### Search over strain along [0001] under uniaxial stress for a prescribed maximum zone-centre phonon frequency without LO shift of CuSn (NiAs type)

The question is at which strain along [0001] under uniaxial stress the maximum zone-centre phonon frequency without LO shift of CuSn (NiAs type) equals 220.64 cm⁻¹, to within 0.80 cm⁻¹. It is answered by r2SCAN calculations carried out in the unnamed code. Runs are available only at the following settings: -0.5, 0, +0.5 and +1 %.

The initial calculation at 0 % yields 231.09 cm⁻¹.

Result too high. To establish the direction, the next run is at -0.5 %: 236.84 cm⁻¹.

A straight line through the two most recent results crosses the target at approximately +0.91 %. Calculated at +1 %: 220.15 cm⁻¹.

The search is terminated: the tolerance is satisfied after three runs.